We searched 14 crystals that contain antimony for one with a minimum direct gap of 0.90 eV, to within 0.03 eV. Candidates were calculated one after the other with LDA in SIESTA. Before these calculations, the structures were relaxed with a different method, PBE+D3(BJ). Before the search, the mean atomic mass of each candidate was already available. It is listed below.

| candidate | structure | mean atomic mass (u) |
|---|---|---|
| Sb2S3 | R-3m | 67.94 |
| Bi5SbTe9 | Cm | 154.34 |
| Sb4Te3S3 | Cm | 96.60 |
| BiSb3Te3Se3 | Pm | 119.40 |
| Sc2BiSbTe2Se4 | Cm | 99.17 |
| Bi3SbTe6 | Pm | 151.43 |
| TaSbCl8 | P2/m | 58.63 |
| TaSbBr8 | P2/m | 94.19 |
| BiSbTe2S | Cm | 123.60 |
| ScSbTeSe2 | R3m | 90.45 |
| Bi3SbTe6 | R3m | 151.43 |
| AgSbO2 | P4mm | 65.41 |
| Sb2Se3 | Pnma | 96.09 |
| Sb4Se3SI4 | Pm | 105.30 |

For crystals that contain antimony, earlier results indicate that the minimum direct gap is mostly smaller where the mean atomic mass is higher. The choice of candidates follows this trend.

1. The search begins with BiSbTe2S. Its minimum direct gap is 0.24 eV.
2. Since the result is too low, we moved to a lower mean atomic mass and calculated AgSbO2 (65.41 u), obtaining 0.90 eV.

The calculation for AgSbO2 gives 0.90 eV, which is close enough to 0.90 eV. This took two runs in all.